Here the task was to find, among 10 crystals that contain tin, a crystal with a minimum direct gap of 1.8 eV (tolerance 0.1 eV). We worked through them one by one with r2SCAN+rVV10 calculations in the unnamed code.

The table below gave the formation energy for every candidate, taken from earlier calculations.

| candidate | structure | formation energy (eV/atom) |
|---|---|---|
| Zr2GeSnO8 | I-4 | -2.84 |
| SnPbAs2 | R3m | 0.00 |
| CaZnSn2O4 | P4mm | -1.78 |
| Ba4Zr5SnO15 | Cmmm | -3.44 |
| GeSn3O4 | P4mm | -1.34 |
| HfAl2SnO6 | P4/mmm | -2.73 |
| Hf2SnSe6 | P-3m1 | -1.18 |
| MgZnSn2O6 | R3 | -2.09 |
| ZnSnPbSe4 | I-4 | -0.46 |
| SnSiO4 | P6_3mc | -2.15 |

We relied on a trend from earlier results for crystals that contain tin: a higher formation energy mostly came with a smaller minimum direct gap.

Our first calculation was for HfAl2SnO6 and gave a minimum direct gap of 2.5 eV. Since the result was above the target, we moved to a higher formation energy and took MgZnSn2O6 (-2.09 eV/atom), which gave 2.8 eV. This time the rule of thumb failed. MgZnSn2O6 took us further from the target, so the formation energy was not all that counted. We kept going. To bring the value down, the next pick had a higher formation energy. It was Hf2SnSe6, whose formation energy was -1.18 eV/atom, and the result was 1.4 eV. Joining the last two results with a straight line, we put the target at a formation energy of roughly -1.44 eV/atom. We took GeSn3O4, the closest one left at -1.34 eV/atom, and got 1.8 eV. That matched the target of 1.8 eV, and the search ended after four runs.